We search 16 crystals of space group Pm for one with a Debye temperature of 469.8 K to within 10.0 K, computing each candidate in turn with MACE-MPA-0 in MACE.

Below, each candidate is given with its volume per atom from prior calculations.

| candidate | volume per atom (Å³) |
|---|---|
| Al2In2AsP3 | 24.12 |
| GaIn5As4P2 | 27.63 |
| Hf2GeN4 | 14.96 |
| Si10GeSn | 21.80 |
| CdSiH2O4 | 8.62 |
| Ni3PdSi4 | 12.76 |
| Cd3Ni2AgPtSn3 | 20.00 |
| PdPt3SiGe3 | 16.29 |
| CoPd5Si2Ge | 14.19 |
| Pt2Ru2Si3Ge | 14.90 |
| YScAlN3 | 11.82 |
| FeNi2Pt | 12.55 |
| SiGeSn2 | 28.19 |
| PtRu3Si3Ge | 14.43 |
| Si3Sn3N8 | 13.64 |
| GeSn2N4 | 15.61 |

Guided by earlier results for crystals of space group Pm, in which the Debye temperature is mostly lower where the volume per atom is larger, the search proceeds accordingly. Starting with GaIn5As4P2, we obtain a Debye temperature of 241.8 K. The result falls short of the target. We turn to PdPt3SiGe3, whose volume per atom is smaller at 16.29 Å³, and obtain 263.9 K. This is too low, so a crystal with a smaller volume per atom follows: CdSiH2O4, with 8.62 Å³. It gives 581.9 K. A straight line through the last two results puts the target at a volume per atom of about 11.32 Å³. Of the remaining candidates, YScAlN3 comes nearest (11.82 Å³) and gives 621.5 K. The result for YScAlN3 moved away from the target, against the rule of thumb, so volume per atom does not account for everything. Since the value lies above the target, we choose GeSn2N4, a crystal with a larger volume per atom (15.61 Å³). It returns 341.5 K. From a straight line through the latest two points, the target corresponds to a volume per atom of about 13.87 Å³. We calculate Si3Sn3N8 (13.64 Å³), the closest match, and obtain 459.9 K. This is the crystal sought, and the search ends after six runs.